Finding a target longitudinal speed of sound among crystals that contain nickel

The question is which of 15 crystals that contain nickel comes within 0.06 km/s of a longitudinal speed of sound of 4.88 km/s. Calculations with SevenNet-0 in SevenNet check one candidate at a time.

The mean atomic mass of every candidate is already known:

| candidate | structure | mean atomic mass (u) |
|---|---|---|
| Ni3RuSi4 | Pm | 49 |
| FeNi2Pt | P2/m | 92 |
| AlFeNi6 | P4/mmm | 54 |
| CoNi2PtSi4 | Pm | 60 |
| CoNiRu | Cm | 73 |
| YFeNi2Pt2 | Amm2 | 109 |
| Fe2Co5Ni3 | P3m1 | 58 |
| Ni2PdPt | Pmmm | 105 |
| V2MnGa2Ni3 | Pn-3m | 59 |
| Al5CoNi4 | P4/mmm | 43 |
| CoNiCu2 | Imm2 | 61 |
| Fe2Ni5Pt | Pmmm | 75 |
| MnCoNi5Au | Pmmm | 76 |
| Ni2IrSi6 | P-3m1 | 53 |
| VNiRu2Si2 | Pmc2_1 | 61 |

For crystals that contain nickel, earlier results link a higher mean atomic mass to a lower longitudinal speed of sound in most cases. The search uses this to pick candidates.

The search begins with CoNiCu2, whose longitudinal speed of sound is 5.03 km/s. The result exceeds the target. We move to a higher mean atomic mass and pick CoNiRu (73 u), which gives 5.50 km/s. The rule of thumb fails for CoNiRu, whose result lies further from the target. Other factors than the mean atomic mass matter too. Since the value is too high, we choose FeNi2Pt, whose mean atomic mass is higher at 92 u. Its result is 4.49 km/s. Since the value is too low, we choose MnCoNi5Au, whose mean atomic mass is lower at 76 u. Its result is 4.91 km/s. The result matches the target of 4.88 km/s within the tolerance. This is the crystal the search looks for.